For Ge (diamond) we set out to find the biaxial strain in the (110) plane at which its mean nearest-neighbour distance reaches 2.4297 Å, within 0.0010 Å, by calculation with PBEsol in VASP 6.6.1. Only the settings -1.5, -1, -0.5 and 0 % were available for runs, and no values between them have been computed.

A first run at 0 % yielded 2.4563 Å. The value obtained so far was too high, and since stretching a crystal usually moves its atoms apart, the search moved to -0.5 %, which gave 2.4474 Å. A straight line through the last two runs reaches the target at about -1.49 %. The nearest available setting is -1.5 %, and the run there gave 2.4302 Å. The result matches the target of 2.4297 Å within the tolerance, and with three runs made the search was finished.